Which of 10 elemental crystals has an elastic constant C11 of 82.08 GPa, within 4.00 GPa? The elastic constant C11 is calculated for one candidate at a time with CHGNet 0.3.0 in the chgnet package.

Known volumes per atom from earlier calculations, one per candidate:

```
candidate  structure  volume per atom (Å³)
S              Pm-3m                  16.8
La          P6_3/mmc                  37.7
Si            I4/mmm                  21.5
In               fcc                  27.7
Sn           diamond                  36.9
Fe               bcc                  11.5
Ge            I4/mmm                  24.9
Al               hcp                  16.6
Pt               fcc                  15.7
La               fcc                  37.7
```

The choice follows a trend from earlier results for elemental crystals: where the volume per atom is larger, the elastic constant C11 is mostly lower. La (P6_3/mmc) is calculated first and gives 14.84 GPa. Since the value falls short of the target, we pick In, with a smaller volume per atom of 27.7 Å³. Its result is 36.36 GPa. This is too low, so the next candidate has a smaller volume per atom: Si, at 21.5 Å³. It gives 83.70 GPa. This is the crystal the search was looking for. It took three runs.